In this example, the question is at which pressure the minimum optical phonon frequency of LiZnP (half-Heusler) reaches 266.52 cm⁻¹, within 3.00 cm⁻¹. To answer it, we run calculations with PBEsol in VASP. For this question, the allowed settings are 0, 3, 6 and 12 GPa. A run at any other setting is not possible.

The first calculation, at 3 GPa, gives 254.10 cm⁻¹. This value is below the target, and one point alone does not show the direction to move. A second run at 0 GPa gives 236.02 cm⁻¹. Next, we draw a straight line through the last two points. It meets the target near 5.1 GPa, so we run at 6 GPa, the closest setting, and get 268.38 cm⁻¹. This result is close enough to the target of 266.52 cm⁻¹, and the search stops here after three runs.